**Matching a wanted maximum zone-centre phonon frequency without LO shift within crystals that contain tin**

Which of these 15 crystals that contain tin has a maximum zone-centre phonon frequency without LO shift of 184.68 cm⁻¹, within 20.00 cm⁻¹? We calculate the maximum zone-centre phonon frequency without LO shift one candidate at a time with optB88-vdW in SIESTA.

Below is the mean atomic mass for every candidate, known before the search starts.

<table>
<tr><th>candidate</th><th>structure</th><th>mean atomic mass (u)</th></tr>
<tr><td>SnPb3O</td><td>Pm-3m</td><td>151</td></tr>
<tr><td>ZrSnS4</td><td>Imma</td><td>56</td></tr>
<tr><td>PtSnS4</td><td>P2/m</td><td>74</td></tr>
<tr><td>CuSnO2</td><td>P4mm</td><td>54</td></tr>
<tr><td>Mg4SiSnO8</td><td>F-43m</td><td>27</td></tr>
<tr><td>LiMgAgSn</td><td>F-43m</td><td>64</td></tr>
<tr><td>CoCuAgSn</td><td>Pmmm</td><td>87</td></tr>
<tr><td>GaSn</td><td>I-4m2</td><td>94</td></tr>
<tr><td>ZrSnS4</td><td>P2/m</td><td>56</td></tr>
<tr><td>MgCuPdSn</td><td>F-43m</td><td>78</td></tr>
<tr><td>Mg2Sn</td><td>antifluorite</td><td>56</td></tr>
<tr><td>MgAgPdSn</td><td>F-43m</td><td>89</td></tr>
<tr><td>Rb2Sn2O5</td><td>P4/mmm</td><td>54</td></tr>
<tr><td>HfSnO4</td><td>P-4m2</td><td>60</td></tr>
<tr><td>SnSe</td><td>Pnma</td><td>99</td></tr>
</table>

In earlier results for crystals that contain tin, those with a higher mean atomic mass have tended to show a lower maximum zone-centre phonon frequency without LO shift, and we use that to choose the next candidate.

We began with SnPb3O, whose maximum zone-centre phonon frequency without LO shift comes out at 129.40 cm⁻¹.

The value is too low, so we went for SnSe, which has a lower mean atomic mass of 99 u. It gives 173.48 cm⁻¹.

So this is the crystal we were looking for, and the search ends after two runs.